# Choosing the strain along [010] under uniaxial stress for a target density in HgSnTeSe (Pmm2)

For HgSnTeSe (Pmm2), we search for the strain along [010] under uniaxial stress that gives a density of 7.188 g/cm³, with a tolerance of 0.008 g/cm³. The calculations use PET-OMat-S in UPET. You can pick from 0, +1.5, +3 and +4.5 %, and no other settings are possible for the runs.

Starting at 0 %, we obtain 7.217 g/cm³. We know that stretching a crystal usually lowers its density. With the current value too high, that points towards +3 %, and the run there gives 7.129 g/cm³.

Drawing a straight line through the last two results, the target lies near +1.0 %. The nearest available setting, +1.5 %, gives 7.188 g/cm³. This is within the tolerance of the target, so the search stops here.